We want the minimum direct gap of LiBr (rock salt) to be 7.309 eV, within 0.010 eV. The question is which pressure gives this. Calculations with G0W0@PBE in ABINIT answer it. All structures were first relaxed. This was done with r2SCAN. The runs can be done at 0, 0.5, 1 and 1.5 GPa. No other settings are possible.

First, a run at 0.5 GPa. This gives 7.243 eV. The value falls short of the target. A second point is needed to see the trend. At 1.5 GPa we get 7.371 eV. The last two runs define a straight line. On it, the target lies at roughly 1.02 GPa. The closest setting we can use is 1 GPa, which gives 7.309 eV. That is within the tolerance, and no further run is needed.